The task was to find, by calculation with r2SCAN in VASP 6.6.1, the strain along [0001] under uniaxial stress at which Y3Pd4 (R-3) has a volume per atom of 20.90 Å³ within 0.01 Å³. Keep in mind that we can run it at 0, +1.5, +3 and +4.5 %, and at no other setting.

I started at 0 %, which gave 20.63 Å³.

Up to now the value is too low. It is known that stretching a crystal usually gives it more volume. Following that, the search moves on to +1.5 %, where the result is 20.71 Å³.

A linear estimate from the last two runs gives about +5.1 %. The next run was therefore at +4.5 %, the nearest available setting, with a result of 20.90 Å³.

This result is close enough to 20.90 Å³, so no further runs are needed. The search took three runs in total.